## Control of effective electron mass in Na2ScPCO7 (P2_1/m) by strain along [100] under uniaxial stress

Using PBE in VASP, runs at several settings of the strain along [100] under uniaxial stress are made until the effective electron mass of Na2ScPCO7 (P2_1/m) lies within 0.008 mₑ of 4.009 mₑ. The available settings are limited to -2.25, -1.5, -0.75 and 0 %.

We start at -2.25 %, which gives 4.126 mₑ. The value from the first run, at the end of the range, is too high. The search therefore continues on the one remaining side with -0.75 %, which yields 4.008 mₑ. The target value 4.009 mₑ is reached within the tolerance, which ends the search.